**Searching crystals that contain magnesium for a chosen band gap**

We look for a crystal with a band gap of 1.001 eV within 0.100 eV among 11 crystals that contain magnesium. Each candidate gets its own PBE calculation in GPAW. From earlier calculations we already know the formation energy of every candidate. The table collects these values.

\begin{tabular}{lrr}
\hline
candidate & structure & formation energy (eV/atom) \\
\hline
CaMgNF & I-4m2 & -1.780 \\
MgV4O8 & F-43m & -2.311 \\
MgAu2SnS4 & I-4 & -0.413 \\
MgGeAs2 & I-42d & -0.274 \\
MgIn2Cd2SiO8 & Cm & -1.731 \\
LaMg2TaO6 & C2/m & -2.816 \\
Mg4CdO5 & Immm & -2.290 \\
MgCu2PbTe4 & I-4 & -0.279 \\
CaMg4Hf & P-6m2 & 0.123 \\
Mg3ZnO4 & Cmmm & -2.336 \\
MgAuSn & half-Heusler & -0.457 \\
\hline
\end{tabular}

Earlier results on crystals that contain magnesium guide the search. In that group, crystals whose formation energy is higher mostly have a smaller band gap. A first calculation for LaMg2TaO6 yields 3.157 eV. Too high, so we turn to a higher formation energy and pick MgAuSn (-0.457 eV/atom). The result is 0.000 eV. Since the value is too low, we choose MgIn2Cd2SiO8, with a lower formation energy of -1.731 eV/atom, and obtain 1.058 eV. That matches the target 1.001 eV within the tolerance, and the search stops at this crystal after three runs.